**A prescribed density for Sc2SeO2 (I4/mmm) and the pressure required to reach it**

It is asked at which pressure the density of Sc2SeO2 (I4/mmm) reaches 4.632 g/cm³, within 0.020 g/cm³. The question is answered by calculations with CHGNet 0.3.0 in the chgnet package. The settings open to calculation are restricted to 0, 3, 6 and 9 GPa.

A value of 4.505 g/cm³ results from the first run, at 0 GPa. The value obtained so far is too low. Since pressure raises the density, the next run is made at 3 GPa, which gives 4.642 g/cm³. With this result the target of 4.632 g/cm³ is reached within the tolerance, and the search is ended.